Among 12 crystals of the WC type that contain nitrogen, we looked for one with a density of 15.176 g/cm³, allowing 0.400 g/cm³, and evaluated the candidates one by one with MACE-MPA-0 in MACE 0.3.16.

The mean atomic mass, already known for every candidate, is listed below.

| candidate | mean atomic mass (u) |
|---|---|
| ZrN | 52.6 |
| CrN | 33.0 |
| TaN | 97.5 |
| AlN | 20.5 |
| ScN | 29.5 |
| InN | 64.4 |
| TiN | 30.9 |
| VN | 32.5 |
| NbN | 53.5 |
| GaN | 41.9 |
| BN | 12.4 |
| WN | 98.9 |

The choice is guided by earlier results for crystals of the WC type that contain nitrogen, in which a higher mean atomic mass mostly came with a higher density.

The first candidate is ZrN, whose density comes out as 7.038 g/cm³. As this falls short of the target, we moved to WN, a crystal with a higher mean atomic mass (98.9 u), which gives 16.698 g/cm³. A linear estimate from the last two results points to a mean atomic mass of about 91.6 u. Among those left, TaN (97.5 u) is closest, with a result of 14.909 g/cm³. That is close enough to the target, 15.176 g/cm³, and the search ends with this crystal after three runs.